The question addressed here is what share of Sn replaced by C gives Si3Sn5 (Cm) a lattice parameter b of 4.22 Å, within 0.01 Å. It is answered by a sequence of r2SCAN calculations in VASP 6.6.1. Calculations are available only at the following settings: 0, 5, 10 and 20 %.

At 0 %, the initial calculation yields 4.33 Å. At the extreme setting used first, the value was too high. This leaves only the settings on one side to be tried. The run at 5 % gives 4.26 Å. From the last two runs, a linear estimate puts the target at about 7.9 %. Of the settings available, 10 % lies closest, and there the result is 4.21 Å. This value meets the target of 4.22 Å within the tolerance, which concludes the search.